## Searching among crystals that contain tungsten for a crystal with a chosen minimum direct gap

This search looks among 9 crystals that contain tungsten for a minimum direct gap of 1.504 eV within 0.020 eV. Each candidate is calculated in turn with HSE06@PBE in GPAW 26.7.0. Relaxation of the structures had been done with r2SCAN+D3(BJ) before this step. The table gives the known mean atomic mass of every candidate.

| candidate | structure | mean atomic mass (u) |
|---|---|---|
| W2SeS3 | P2_1/m | 90 |
| WMo3S8 | Cm | 61 |
| W2SeS3 | P2/m | 90 |
| W2SeS3 | Pmn2_1 | 90 |
| W2Te2SeS | P3m1 | 122 |
| W2SeS3 | Pm | 90 |
| WMoSe3S | Cm | 91 |
| WSe3 | P4/mbm | 105 |
| WMo3Se7S | Cm | 88 |

For crystals that contain tungsten, earlier results indicate that minimum direct gap mostly falls where mean atomic mass is higher. The search uses this to pick candidates.

Starting with W2SeS3 (P2/m), the calculation gives 1.946 eV.

Too high. Next is W2Te2SeS, whose mean atomic mass of 122 u is higher, with a result of 1.518 eV.

This crystal is the one that was looked for, and the search ends here.